The task: find the strain along [001] under uniaxial stress that gives GeSnO4 (I-4m2) a volume per atom of 12.621 Å³, within 0.007 Å³. We calculate with PBE in VASP 6.6.1. Our data set gives results at -1.2, 0, +1.2 and +2.4 % only.

We begin with −1.2 %. This gives 12.527 Å³. Physics points the way here: stretching a crystal usually gives it more volume. With the value too low, we pick +1.2 %. The result is 12.623 Å³. This meets the target of 12.621 Å³. The search ends. The runs bracket the target. Interpolation places exactly 12.621 Å³ near +1.15 %.